This section looks for the biaxial strain in the (11-20) plane that gives WO3 (P6/mmm) a density of 6.15 g/cm³, allowing a tolerance of 0.03 g/cm³. The calculations were carried out with optB88-vdW in CP2K. Because the available runs cover just -2.4, -1.2, 0, +1.2 and +2.4 %, the question can only be answered to the resolution of these settings.

Starting at 0 % gives a value of 6.40 g/cm³. It is known that stretching a crystal usually lowers its density. As the result up to this point was too high, this pointed towards +2.4 %, which gave 6.15 g/cm³. Since this is within the tolerance, the search stopped at this point, having taken two runs.